Search for Na3ScAs2 (Cmmm): at what pressure is the mean nearest-neighbour distance equal to 2.78 Å, within 0.01 Å? Each run is an r2SCAN calculation in the unnamed plane-wave code. Runs are available only at 0, 2, 4 and 8 GPa.

The search starts at 4 GPa. The result is 2.69 Å.

Current value: too low. It is known that pressure usually brings the atoms closer together. That points to 0 GPa, which gives 2.78 Å.

This is within the tolerance. The search ends.